### Target volume per atom in crystals that contain lead

Which of 13 crystals that contain lead has a volume per atom of 21.14 Å³, within 0.60 Å³? We calculate the volume per atom for one candidate at a time with PBEsol in CP2K.

For all candidates, the mean atomic mass is known in advance:

| candidate | mean atomic mass (u) |
|---|---|
| ZnPb4TeSe4 (P3m1) | 133.8 |
| MoPbO4 (Cmmm) | 61.2 |
| PbZrO3 (cubic perovskite) | 69.3 |
| BaSn2PbO6 (P4/mmm) | 67.8 |
| Sc2ZnPb (P4/mmm) | 90.6 |
| Sn2Pb3S5 (C2/m) | 101.9 |
| PbO2 (rutile) | 79.7 |
| PtPb (NiAs type) | 201.1 |
| CeCuPbO4 (I4mm) | 67.8 |
| SiGe3Pb2 (P3m1) | 110.1 |
| AlPb2PS6 (Fm-3m) | 66.5 |
| BaPbNCl (Pmm2) | 98.5 |
| Sc2HfPbO6 (P4/mmm) | 57.2 |

For crystals that contain lead, earlier results link the two properties. Those with a higher mean atomic mass mostly have a larger volume per atom. The next candidate is chosen on this basis.

First candidate: AlPb2PS6. Result: 20.24 Å³.

This falls short. The next candidate, PbZrO3, has a higher mean atomic mass of 69.3 u. Its result is 14.51 Å³.

The result for PbZrO3 does not follow the rule of thumb. So mean atomic mass does not explain everything. The search continues. Since the value falls short of the target, SiGe3Pb2 follows, with a higher mean atomic mass of 110.1 u. It yields 28.19 Å³.

A straight line through the last two results puts the target at a mean atomic mass of about 89.1 u. Among those left, Sc2ZnPb comes nearest (90.6 u). It gives 21.12 Å³.

This is the one that was looked for. The search stops after four runs.